On the strain along [1-100] under uniaxial stress required for a given density of LaPt5 (P6/mmm)

This problem asks for the strain along [1-100] under uniaxial stress that brings the density of LaPt5 (P6/mmm) to 16.43 g/cm³, within 0.01 g/cm³. Each run is an r2SCAN calculation in VASP 6.6.1. The settings for which runs can be made are limited to -1.6, -0.8, 0, +0.8 and +1.6 %. Values between or beyond these cannot be calculated.

The search begins at 0 %, where the result is 16.49 g/cm³.

The result so far is too high, and since stretching a crystal usually lowers its density, the setting +1.6 % is the appropriate next step. It gives 16.40 g/cm³.

Drawing a straight line through the last two points puts the target near +1.07 %. The next run is therefore made at +0.8 %, the nearest available setting, and gives 16.45 g/cm³.

Neither +0.8 % nor +1.6 % gives a result within the tolerance, although the target of 16.43 g/cm³ lies between them and they are neighbours among the available settings. The nearer one is +0.8 %, with 16.45 g/cm³. By linear interpolation, the target would be reached at about +1.12 %.